# Biaxial strain in the (0001) plane needed for a given band gap in CdS (wurtzite)

CdS (wurtzite): the biaxial strain in the (0001) plane that gives a band gap of 0.99 eV within 0.01 eV is sought. Each run uses PBEsol in Quantum ESPRESSO 7.5. Runs are possible only at 0, +1.5, +3 and +4.5 %.

First run at 0 % gives 1.09 eV. Starting at an end of the range gave a value that was too high. That leaves settings on one side only. The next run uses +1.5 % and gives 1.07 eV. Right direction, not far enough. Next run at +3 %: 1.00 eV. The target is met within tolerance after three runs. No further runs.